The aim is to find the biaxial strain in the (001) plane that brings the volume per atom of GeSnO4 (P2_1/c) to 11.28 Å³, within a tolerance of 0.01 Å³. The calculations are carried out with PBE in VASP. Calculations could be carried out only at the following settings: -0.5, 0, +0.5 and +1 %.

The first run, at 0 %, gave 11.13 Å³.

Since the value so far is too low and stretching a crystal usually gives it more volume, the search continued with +1 %. This run gave 11.27 Å³. The target is thus met within the tolerance, and the search concludes.